The question is which of 13 crystals that contain barium reaches a band gap of 1.024 eV, within 0.100 eV. I compute the candidates one by one with revPBE in Quantum ESPRESSO 7.5. The calculations start from structures previously relaxed with PBEsol.

For all candidates, the mean atomic mass is known in advance:

```
candidate            mean atomic mass (u)
Ba3TiMoO8 (R3m)                     52.60
Ba2NiWSe6 (Fm-3m)                   99.10
BaCaGe2O6 (P4/mmm)                  41.87
BaPS3 (P2_1/c)                      52.90
Ba2NiWS6 (Fm-3m)                    70.96
BaPTe3 (P2_1/c)                    110.22
Ba3ZrTi2O9 (P4/mmm)                 49.53
Ba2NiWO6 (Fm-3m)                    61.32
BaPd2AsP (P4mm)                     91.21
BaMnSbP (I4/mmm)                    86.25
BaTi2PbO6 (P4mm)                    53.63
Ba2CaWO6 (I4/m)                     59.46
Ba2HfTiO6 (P4/mmm)                  59.70
```

I chose candidates with this in mind: among crystals that contain barium, earlier results show that the band gap is mostly smaller where the mean atomic mass is higher. Starting with BaTi2PbO6, I obtain a band gap of 1.675 eV. To bring the value down, I pick Ba2NiWO6, with a higher mean atomic mass (61.32 u), and get 1.049 eV. So this crystal is the one I was looking for, found after two runs.